The aim is to find the biaxial strain in the (001) plane at which the volume per atom of TiSiO4 (P2) equals 15.775 Å³ to within 0.020 Å³. Calculations were performed with PBEsol in VASP. Calculations are available only at -1.5, -1, -0.5 and 0 %.

The search starts at 0 %, with a result of 15.925 Å³. The result is too high. The side of the next step is fixed by the fact that stretching a crystal usually gives it more volume, and the run at -0.5 % gave 15.762 Å³. The result agrees with the target of 15.775 Å³ within the tolerance, so no further runs were made.